Search over biaxial strain in its plane for a chosen film height of V2TeSe3 (single layer)

The question is at which biaxial strain in its plane the film height of V2TeSe3 (single layer) reaches 3.506 Å, within 0.006 Å. This is answered by calculations with PBEsol in CP2K. Runs can only be performed at the following settings: -2.4, -1.2, 0, +1.2 and +2.4 %.

At 0 %, a value of 3.471 Å is obtained. Too low a value is obtained. To find the direction, a further run was made at +1.2 %, with a result of 3.435 Å. A linear estimate from the last two runs puts the target at about -1.2 %. The closest setting available, -1.2 %, was used and gives 3.502 Å. That lies within the tolerance, and no further runs were needed.